**A crystal with a set ionisation energy, sought among sheets that contain arsenic**

Among 13 sheets that contain arsenic, one with an ionisation energy of 6.1 eV, within 0.1 eV, is to be found. Candidates are calculated one at a time with HSE06@PBE in GPAW. The geometries used here come from an earlier relaxation with PBE+D3(BJ). Values of band gap from earlier calculations are given for each candidate in the table below.

| candidate | form | band gap (eV) |
|---|---|---|
| GeAsSe | 3 layers | 2.3 |
| BiAsN2F2 | single layer | 3.3 |
| As2Te3 | 4 layers | 0.7 |
| AsPO4 | 3 layers | 5.9 |
| CaAsTe3 | single layer | 1.4 |
| Bi2SbAsTe5Se | single layer | 0.9 |
| As2Se3 | 3 layers | 1.7 |
| SbAsTe2Se | single layer | 1.1 |
| Cd2AsI | single layer | 1.0 |
| As4Se3S3 | single layer | 1.4 |
| AsPS3 | 4 layers | 2.6 |
| SbAsI6 | single layer | 2.7 |
| As2O3 | 2 layers | 5.2 |

The choice was guided by earlier results for sheets that contain arsenic: where the band gap is larger, the ionisation energy is mostly higher as well.

The search starts with BiAsN2F2, for which an ionisation energy of 6.7 eV is obtained.

Above target, so the next candidate has a smaller band gap: AsPS3 at 2.6 eV, giving 6.2 eV.

With this, a crystal matching the target of 6.1 eV is identified. The search ends here.